At what biaxial strain in the (0001) plane does the minimum direct gap of GaAlSb2 (R3m) reach 1.41 eV, within 0.02 eV? We answer this with HSE06@PBE calculations in GPAW. The crystal structures were relaxed beforehand with a different method, LDA. Pick from -3, -2, -1 and 0 %. Those are the only settings we can run.

First run: at 0 %, we get 1.09 eV. Since the first setting was at the end of the list and gave a value that is too low, the remaining settings all lie on one side. We take −1 %. The result is 1.25 eV. From the last two runs, a linear estimate puts the target at about −2.0 %. We take −2 %, the closest available. It gives 1.35 eV. The linear estimate from the last two runs is about −2.6 %. The nearest setting is −3 %. There we get 1.41 eV. The search ends here, after four runs, since this result meets the target within the tolerance.